For Mo2TeSe3 (P3m1), the biaxial strain in the (0001) plane is varied until the band gap reaches 0.436 eV, within 0.009 eV. Each value comes from LDA in SIESTA. Only the settings -1.5, -0.75, 0, +0.75 and +1.5 % are available for runs.

The search begins at −1.5 %, with a result of 0.607 eV. 0 % is tried next and gives 0.546 eV. It was the only direction left, because the first run used an extreme setting and its value was too high. Not far enough yet. Going further, to +1.5 %, gives 0.436 eV. This matches the target of 0.436 eV within tolerance. The search stops after three runs.